The search covers 12 crystals of space group C2/m. The goal is a volume per atom of 10.44 Å³ within 0.60 Å³, calculated for each candidate in turn with PET-MAD-S 1.6 in UPET. Here is the known mean atomic mass of each candidate.

```
candidate    mean atomic mass (u)
SiGe                         50.4
NiCu4                        62.6
NbMo2Si6                     50.4
Y3Ga2N5                      47.6
AlCdIr4B4                    95.2
GeO2                         34.9
Sc3AlIn2N6                   39.6
Zr4TiC5                      47.3
Sb2AsPF                      73.7
W3Mo2Si10                    68.3
Na3Li3CdBr8                  56.1
Pb6Te2SeS3                  139.5
```

Earlier results for crystals of space group C2/m show that a higher mean atomic mass mostly goes with a larger volume per atom. We use this to choose the next candidate.

You start with Y3Ga2N5, which gives 13.11 Å³. That is too high, so the next candidate has a lower mean atomic mass: GeO2, with 34.9 u. It gives 10.82 Å³. That matches the target of 10.44 Å³, and the search ends after two runs.